### Screening films with (001) faces for a chosen ionisation energy

Which of these 11 films with (001) faces has an ionisation energy of 7.246 eV? We accept anything within 0.100 eV and check candidates one by one with LDA calculations in GPAW. The crystal structures were relaxed beforehand with r2SCAN, and these calculations start from those structures. Earlier calculations give us the band gap of every candidate, as listed here:

| candidate | crystal structure | film | band gap (eV) |
|---|---|---|---|
| BaO(001) | rock salt | 5.5 Å | 1.97 |
| MgC2(001) | I4/mmm | 14.1 Å | 1.99 |
| SnO2(001) | Fd-3m | 8.9 Å | 1.10 |
| CsClO4(001) | F-43m | 4.0 Å | 5.54 |
| SiO2(001) | C2/c | 13.7 Å | 2.08 |
| TiO2(001) | Pbcn | 9.8 Å | 2.46 |
| HfSnO4(001) | P2_1/c | 10.7 Å | 2.22 |
| Si3Sn(001) | Cmcm | 8.0 Å, H-capped | 1.10 |
| ZrGeO4(001) | I4_1/a | 5.3 Å | 3.51 |
| CdCl2(001) | Pnnm | 7.8 Å | 2.64 |
| SiGeO4(001) | P-42_1m | 16.7 Å | 1.01 |

Earlier results give a useful rule for films with (001) faces: where the band gap is larger, the ionisation energy is mostly higher as well. We let this guide the choice.

First up is ZrGeO4(001), with an ionisation energy of 7.695 eV. Too high. CdCl2(001), whose band gap is 2.64 eV, is smaller in band gap and gives 7.898 eV. With CdCl2(001) we actually got further from the target, which the rule of thumb didn't predict. Clearly the band gap doesn't decide everything. As the value exceeded the target, BaO(001), whose band gap is smaller at 1.97 eV, was calculated next and gave 3.297 eV. A straight line through the two latest results crosses the target at a band gap of about 2.55 eV. So we pick TiO2(001), with 2.46 eV, and get 7.277 eV. This result is close enough to 7.246 eV, which makes it the crystal we were after.